Finding the pressure that gives Ba3Ti2SnO9 (P4/mmm) a chosen density

This section searches for the pressure that gives Ba3Ti2SnO9 (P4/mmm) a density of 6.518 g/cm³, within 0.030 g/cm³, using PBE in GPAW 26.7.0. The workflow can run calculations only at 0, 4, 8 and 12 GPa.

We start at 0 GPa and obtain 6.283 g/cm³. So far the result is too low, and pressure raises the density. The search therefore moves to 4 GPa, on the side that corrects this, and obtains 6.440 g/cm³. The result moved toward the target without reaching it, so the next run goes further, to 8 GPa, and gives 6.584 g/cm³. Since 4 GPa and 8 GPa are neighbours and their results enclose 6.518 g/cm³ without either being within the tolerance, no available setting satisfies the criterion. The closest result, 6.584 g/cm³, comes from 8 GPa. A straight line drawn between the two results meets the target at about 6.2 GPa.